We sought the strain along [0001] under uniaxial stress at which the uniaxial stress of CoNi2IrSi8 (R-3m) reaches -3.99 GPa within 0.40 GPa, using PET-OMAD-S calculations in UPET 0.3.1. Calculations are available only at the following settings: -2, -1, +1 and +2 %.

We began at +1 %, which yields 1.52 GPa. It is known that more stretching needs more tensile stress. As the value so far was too high, the search moved to -2 %, where the result was -3.91 GPa. The tolerance is thus satisfied, and the search terminates after two runs.